Target: an electron affinity of 3.67 eV, within 0.06 eV. Candidates: 13 films with (11-20) faces that contain antimony. Each is calculated with PBE in GPAW 26.7.0, one at a time.

For each candidate, the band gap from earlier calculations is shown in the table.

| candidate | crystal structure | film | band gap (eV) |
|---|---|---|---|
| In3SbAsN(11-20) | P3m1 | 6.3 Å | 0.285 |
| GaInSb2(11-20) | R3m | 11.4 Å | 0.475 |
| GaIn2Sb2As(11-20) | P3m1 | 9.0 Å | 0.768 |
| InBSbP(11-20) | P3m1 | 3.9 Å | 0.911 |
| AlInSbP(11-20) | R3m | 6.4 Å | 0.206 |
| InAlSb2(11-20) | P3m1 | 4.5 Å | 1.487 |
| Al2GaSb2As(11-20) | P3m1 | 4.3 Å | 1.516 |
| AlGaSbP(11-20) | R3m | 6.2 Å | 0.204 |
| BaHfBiSb(11-20) | R3m | 4.4 Å | 0.808 |
| Sn2SbCl(11-20) | R-3m | 4.5 Å | 0.478 |
| GaSb(11-20) | wurtzite | 8.8 Å | 0.964 |
| In4SbAsP2(11-20) | – | 9 Å, As at the surface | 0.832 |
| K2Sn2SbAs(11-20) | P3m1 | 6.5 Å | 0.545 |

Earlier results for films with (11-20) faces that contain antimony show that those with a larger band gap mostly have a smaller electron affinity. This guides the choice.

We start with In3SbAsN(11-20), which gives 4.50 eV.

Too high. Next is GaSb(11-20), whose band gap is larger at 0.964 eV. The result is 3.83 eV.

The value is above the target, so we pick a larger band gap. InAlSb2(11-20) has 1.487 eV and gives 3.70 eV.

This meets the target of 3.67 eV. The search ends here.